### Searching crystals of three elements for a crystal with a target mean nearest-neighbour distance

This search looks through 12 crystals of three elements for a mean nearest-neighbour distance of 2.65 Å, within 0.02 Å. I ran optB86b-vdW calculations in VASP for one candidate after another.

For every candidate, the mean atomic mass was known beforehand. It is listed below.

\begin{tabular}{lrr}
\hline
candidate & structure & mean atomic mass (u) \\
\hline
Pd4SiGe & C2/m & 87.73 \\
GaInS2 & P-6m2 & 62.17 \\
Mg3ZnO4 & Cmmm & 25.29 \\
WAsBr & P-3m1 & 112.89 \\
LaIr3Ge2 & P6/mmm & 143.47 \\
Hf3C2N & P-3m1 & 95.58 \\
ZnPbS2 & P3m1 & 84.17 \\
TiTa2N3 & Amm2 & 75.30 \\
AlInP2 & R3m & 50.94 \\
MgCd3Se4 & P-43m & 84.68 \\
SrSnO3 & cubic perovskite & 50.87 \\
GaInSb2 & R3m & 107.02 \\
\hline
\end{tabular}

Earlier results for crystals of three elements show that those with a higher mean atomic mass mostly have a larger mean nearest-neighbour distance. I use this to guide the choice. I began with Pd4SiGe, whose mean nearest-neighbour distance I calculated as 2.46 Å. The result is below the target. Next came WAsBr, with a higher mean atomic mass of 112.89 u, which gave 2.59 Å. To bring the value up, I picked LaIr3Ge2, with a higher mean atomic mass (143.47 u), and got 2.64 Å. With this result inside the tolerance, I have found the crystal, after three runs.